This workflow looks for the strain along [010] under uniaxial stress that brings the minimum direct gap of Al4AsP3 (Amm2) to 1.390 eV, with a tolerance of 0.004 eV. The calculations use LDA in GPAW. The calculations start from structures that were relaxed earlier with r2SCAN. No run can be made at settings other than -1.2, 0, +1.2 and +2.4 %.

The search starts at 0 %, where the result is 1.382 eV. The value is too low. Since one run alone does not tell which direction raises it, a second run follows at +1.2 %, giving 1.319 eV. The result moved away from the target. The search therefore turns to the other side, at -1.2 %, which gives 1.391 eV. This result is within the tolerance, so the search ends here. Interpolating the results gives about -1.07 % as the setting where exactly 1.390 eV would be reached.